**Finding the biaxial strain in the (001) plane that gives WMoO6 (P4/nmm) a target strain normal to the plane**

The strain normal to the plane of WMoO6 (P4/nmm) should come to −1.2 %, within 0.4 %. Runs with PET-OMat-S in UPET 0.3.1 search for the biaxial strain in the (001) plane that gives it. We can run at -3, -1.5, +1.5 and +3 % only.

At −3 %, the first run gives 5.1 %.

Because a crystal that is stretched in a plane usually gets thinner across it, a value that is too high points to +1.5 % as the next setting. It gives −1.3 %. This meets the target of −1.2 % within tolerance, and no further runs are needed.